The mean nearest-neighbour distance of Ta3Mn3Sb2 (Pmm2) was calculated with UPET at the PET-OMat-S level for several values of the biaxial strain in the (010) plane, until a value of 2.5870 Å was reached within 0.0040 Å. The search is limited to the values -2.4, -1.2, 0, +1.2 and +2.4 %, at which calculations can be performed.

The search was started at 0 %, where 2.6109 Å was found. The value obtained so far was too high. Since stretching a crystal usually moves its atoms apart, the search moved to -1.2 %, which gave 2.5884 Å. This result agrees with the target within the tolerance, so that no further runs were required.